# Crystals that contain silver screened for a given minimum direct gap

The question was which of 11 crystals that contain silver would give a minimum direct gap of 0.62 eV, with a tolerance of 0.10 eV. Candidates were calculated one after the other with mBJ in VASP. The calculations started from crystal structures that had been relaxed with r2SCAN.

The known mean atomic mass of each candidate is given below.

\begin{tabular}{lr}
\hline
candidate & mean atomic mass (u) \\
\hline
CuAg7O4 (R-3m) & 73.6 \\
ZnAgF3 (cubic perovskite) & 46.0 \\
AgSbS2 (C2/c) & 73.4 \\
MgAg2HgAs2S6 (P1) & 65.2 \\
InAgTeS (I2\_12\_12\_1) & 95.6 \\
KScAg4O4 (I-4m2) & 58.0 \\
Rb2AgBiCl6 (Fm-3m) & 70.0 \\
Y2CuAgO4 (P-6m2) & 51.7 \\
MgAg2SnTe3S (Cc) & 96.7 \\
LaAgPbTeO6 (F-43m) & 67.8 \\
Cu5Ag3O4 (C2) & 58.8 \\
\hline
\end{tabular}

The choice of the next candidate followed earlier results for crystals that contain silver, in which a higher mean atomic mass was mostly accompanied by a smaller minimum direct gap.

The calculation for the first candidate, Rb2AgBiCl6, gave 3.52 eV.

With the result too high, we chose MgAg2SnTe3S, whose mean atomic mass of 96.7 u was higher. Its calculation gave 0.57 eV.

This time the target was met: MgAg2SnTe3S gave 0.57 eV, after two runs in total.